For CO2 (Ima2), we look for the biaxial strain in the (010) plane at which the mean nearest-neighbour distance equals 1.3839 Å to within 0.0008 Å. Each run uses PBEsol in VASP. The available runs cover -2, -1, 0, +1 and +2 % and no other settings.

At 0 %, the first result is 1.3858 Å. The value so far is too high. Since stretching a crystal usually moves its atoms apart, the next run moves to -2 %. It gives 1.3778 Å. With the target bracketed by -2 % and 0 %, we choose -1 % in between and obtain 1.3817 Å. No setting meets the tolerance. The target of 1.3839 Å lies between the results for -1 % and 0 %, which are neighbouring settings, but neither is close enough. The nearer one is 0 %, with 1.3858 Å. A straight line between the two results reaches the target at about -0.5 %.